My question here is simple: what biaxial strain in the (0001) plane brings the band gap of TiMnO3 (R-3) to 1.202 eV, give or take 0.020 eV? To find out, I ran PBE calculations in CP2K 2026.2. I used crystal structures that had already been relaxed with PBEsol. I could only run the calculations at -4.5, -3, -1.5 and 0 %, so the answer has to come from those settings.

I started at −3 % and got 1.093 eV. The result is too low, and I do not yet know which way to turn. At −1.5 %, I get 1.190 eV. This falls within the tolerance, and I stopped there.